How to screen crystals that contain calcium for a target elastic constant C44

Using PBEsol in VASP 6.6.1, we will calculate the elastic constant C44 of 12 crystals that contain calcium one by one until we find one at 32.1 GPa, allowing a deviation of 2.0 GPa.

Here is the volume per atom of every candidate, taken from earlier calculations:

| candidate | structure | volume per atom (Å³) |
|---|---|---|
| CaSi2 | CdI2 type | 20.9 |
| CaPb2P2 | P-3m1 | 26.7 |
| CaCdAu2 | Heusler | 20.3 |
| Ca2As | I4/mmm | 26.4 |
| SrCaLi2H6 | P4/mmm | 9.9 |
| CaGaSiH | P3m1 | 16.5 |
| Ca3AsF3 | Pm-3m | 21.6 |
| CaF2 | fluorite | 13.3 |
| CaAuAs | half-Heusler | 22.8 |
| Ba2CaTeO6 | Fm-3m | 14.8 |
| BaCaZr2O6 | Fm-3m | 14.3 |
| Ca3Te2Se | P-6m2 | 29.5 |

What do earlier results for crystals that contain calcium tell us? Mostly, a larger volume per atom goes together with a lower elastic constant C44, and we will let this guide the choice.

As a first try, CaAuAs gives 18.7 GPa. That falls short, so the next candidate is CaCdAu2, with a smaller volume per atom of 20.3 Å³. Its result is 30.7 GPa. That value is close enough to the target of 32.1 GPa, and this crystal is the one the search was after. It took two runs.